Among 9 crystals of three elements, we look for an elastic constant C44 of 13.02 GPa, give or take 3.00 GPa. The candidates are calculated one after another using PET-MAD-S 1.6 in UPET. The table below lists the volume per atom for every candidate, taken from earlier calculations.

| candidate | volume per atom (Å³) |
|---|---|
| GeSn2Pb3 (P3m1) | 36.43 |
| AlIn5P6 (P3m1) | 24.82 |
| ZnPbS2 (R-3m) | 20.96 |
| CaWO4 (I4_1/amd) | 15.08 |
| Si5PbC6 (P3m1) | 11.60 |
| AlCu2Ag (F-43m) | 13.58 |
| TiAl2W (P4/mmm) | 15.57 |
| Ca2ClF3 (R3m) | 16.77 |
| Zr2TiIn (P4/mmm) | 21.36 |

We let earlier results for crystals of three elements guide the choice. In those, the ones with a larger volume per atom mostly have a lower elastic constant C44. The first candidate is Zr2TiIn, with an elastic constant C44 of 57.38 GPa. That is too high, so the next candidate should have a larger volume per atom: AlIn5P6, with 24.82 Å³. It gives 27.13 GPa. Since the result is above the target, we pick a crystal with a larger volume per atom, namely GeSn2Pb3 (36.43 Å³). It gives 14.02 GPa. That matches the target of 13.02 GPa, so this is the crystal we were looking for, found after three runs.